The task is to find, among 11 crystals that contain rhenium, a crystal with a volume per atom of 19.385 Å³, to within 0.090 Å³. Each candidate is calculated separately with PBE+D3(BJ) in the unnamed code.

The following table gives the known mean atomic mass for each candidate.

```json
[
  {"candidate": "VReTe2S2 (P-6m2)", "mean atomic mass (u)": 92.7},
  {"candidate": "ReMo3Se2S6 (P-6m2)", "mean atomic mass (u)": 68.7},
  {"candidate": "ZrReS4 (P-6m2)", "mean atomic mass (u)": 67.6},
  {"candidate": "ReMoSe4 (P-6m2)", "mean atomic mass (u)": 99.7},
  {"candidate": "ReWSe2S2 (P3m1)", "mean atomic mass (u)": 98.7},
  {"candidate": "ReMoS4 (Pm)", "mean atomic mass (u)": 68.4},
  {"candidate": "TaReTeS3 (P3m1)", "mean atomic mass (u)": 98.5},
  {"candidate": "NbReSe2S2 (P-6m2)", "mean atomic mass (u)": 83.5},
  {"candidate": "VReS4 (P-3m1)", "mean atomic mass (u)": 60.9},
  {"candidate": "ReMoS4 (Pmmn)", "mean atomic mass (u)": 68.4},
  {"candidate": "ReMoS4 (C2/m)", "mean atomic mass (u)": 68.4}
]
```

Among crystals that contain rhenium, a higher mean atomic mass has mostly gone with a larger volume per atom in earlier results. The search uses this to choose candidates.

1. We start with ReMoS4 (C2/m) and obtain a volume per atom of 17.035 Å³.
2. The value is too low. ReWSe2S2, with a higher mean atomic mass of 98.7 u, comes next and gives 18.302 Å³.
3. Since the value is below the target, the next choice is ReMoSe4, whose mean atomic mass is higher at 99.7 u. The result is 19.376 Å³.

This crystal is the one that was looked for, and the search ends.